## Exercise: choosing from crystals of space group P-3m1 that contain arsenic by mean nearest-neighbour distance

The target was a mean nearest-neighbour distance of 3.052 Å, with a tolerance of 0.030 Å, and the candidates were 10 crystals of space group P-3m1 that contain arsenic. Each run used PET-OMat-S in UPET and covered a single candidate.

The mean atomic mass of each candidate was already known and was listed in the table below.

```
candidate,mean atomic mass (u)
CaBe2As2,41.6
Li2CeAs2,60.8
Cs3As2I9,120.8
SrCa2As2,63.5
SrMg2As2,57.2
MgBe2As2,38.4
Nb2InAsS4,63.0
CeIn2As2,103.9
VFeAs2,64.2
BaMg2As2,67.2
```

Earlier data on crystals of space group P-3m1 that contain arsenic showed a higher mean atomic mass mostly paired with a larger mean nearest-neighbour distance. The next candidate was chosen with this in mind.

A first run was made for SrMg2As2, giving 2.804 Å. Since the value was below the target, the search moved to a higher mean atomic mass with BaMg2As2, at 67.2 u, which gave 2.853 Å. The linear estimate from the last two runs was a mean atomic mass of about 107.8 u. Among the crystals left, CeIn2As2, at 103.9 u, was nearest, and its calculation gave 2.881 Å. The value lay below the target, so the search moved to a higher mean atomic mass. For Cs3As2I9, with 120.8 u, the calculation gave 3.123 Å. After four runs, the search was stopped. The results gathered and the guiding rule placed the mean atomic mass of the wanted crystal between 103.9 u and 120.8 u, but no remaining candidate had a value there. Of the crystals computed, Cs3As2I9 came closest, with 3.123 Å.